Of 14 films that contain tin, one was sought with an ionisation energy of 5.83 eV, within 0.09 eV. The ionisation energy was calculated candidate by candidate, using PBEsol in SIESTA. Geometry: relaxed with PBE prior to the calculations recorded here.

The table below records the band gap of the candidates, taken from earlier calculations.

| candidate | crystal structure | film | band gap (eV) |
|---|---|---|---|
| Si2GeSnC2(010) | Cm | 7.0 Å | 0.2 |
| Sr2TiSnO6(100) | I4/m | 11.3 Å | 2.6 |
| CdSnS3(11-20) | R-3 | 6.6 Å | 1.5 |
| Sr2HfSnO6(100) | I4/m | 5.8 Å | 2.9 |
| GeSn(110) | zinc blende | 11.0 Å, H-capped | 0.3 |
| Ge2Sn(11-20) | P3m1 | 8.6 Å, H-capped | 0.7 |
| GeSn2Te2Se(11-20) | P3m1 | 6.5 Å | 0.6 |
| HfSnO4(001) | P2_1/c | 5.4 Å | 2.2 |
| Sn2PbS3(10-10) | P-3m1 | 14.5 Å | 0.7 |
| Si2Ge2SnC(100) | Imm2 | 3.8 Å | 0.8 |
| ZnSnO3(100) | C2/m | 12.6 Å | 0.5 |
| MgSnP2(110) | I-42d | 4.2 Å | 1.5 |
| GeSnO4(010) | P2_1/c | 7.0 Å | 1.5 |
| SrSnO3(100) | Pnma | 11.6 Å | 1.1 |

Guide for the choice: in earlier results for films that contain tin, those with a larger band gap mostly also had a higher ionisation energy.

A first calculation on Si2GeSnC2(010) gave an ionisation energy of 4.71 eV. Too low, so a crystal with a larger band gap was taken next: SrSnO3(100) (band gap 1.1 eV). It gave 5.86 eV. Its result lay within the tolerance, so this was the crystal looked for. The search ended after two runs.